Aim of this series: the pressure giving Si11Ge3 (Imm2) a band gap of 0.58 eV within 0.01 eV, found from runs with r2SCAN+rVV10 in VASP. The runs were limited to 0, 1.5, 3 and 6 GPa. No other settings were possible.

A first calculation at 0 GPa gave 0.63 eV.

The first run had used a setting at one end of the range, and its result was too high. Only settings on one side were left, so 1.5 GPa came next. It gave 0.60 eV.

A straight line through the last two runs reached the target at about 2.5 GPa. The nearest available setting was 3 GPa, which gave 0.58 eV.

That met the target within the tolerance. The search was closed after three runs.